Band gap of BeO (P4_2/mnm) as a function of strain along [110] under uniaxial stress

Calculations with r2SCAN in the unnamed plane-wave code were used to find the strain along [110] under uniaxial stress that brings the band gap of BeO (P4_2/mnm) to 8.01 eV within 0.01 eV. The computed settings are restricted to -2, -1, 0, +1 and +2 %.

At -2 %, the first calculation yields 8.13 eV. A value that is too high at the very end of the range leaves only the settings on one side to be tried, and the search accordingly moved to 0 %, where the result was 8.09 eV. Moving on in the same direction to +1 % gives 8.01 eV. The deviation from the target of 8.01 eV is within the tolerance, and the search ends after three runs.